# Search for a target band gap among crystals of space group I-42m

Calculations with PBEsol in VASP 6.6.1 determine the band gap of 10 crystals of space group I-42m, one at a time, until one comes to 0.84 eV, within 0.10 eV.

The following values of formation energy come from earlier calculations on the candidates.

```
candidate	formation energy (eV/atom)
KNa2SbS4	-0.816
BaNa2SiS4	-1.340
Zn2GaAgS4	-0.663
Zn2AlAgS4	-0.780
ZnAu2SnTe4	-0.116
GaIn3Bi4	0.008
Li2HgSiTe4	-0.417
Al3GaTe4	-0.108
Al4CN2O	-1.378
Y2ScInF12	-3.658
```

The choice among crystals of space group I-42m is guided by earlier results. Within crystals of space group I-42m, a higher formation energy mostly comes with a smaller band gap.

The first candidate is Zn2GaAgS4, with a band gap of 1.46 eV. The target lies below this value, so ZnAu2SnTe4, at a higher formation energy of -0.116 eV/atom, is calculated next: 0.00 eV. A linear estimate from the last two results gives a formation energy of about -0.431 eV/atom. Of the remaining candidates, Li2HgSiTe4 (-0.417 eV/atom) is closest. It yields 0.83 eV. This crystal meets the target of 0.84 eV, so the search stops here.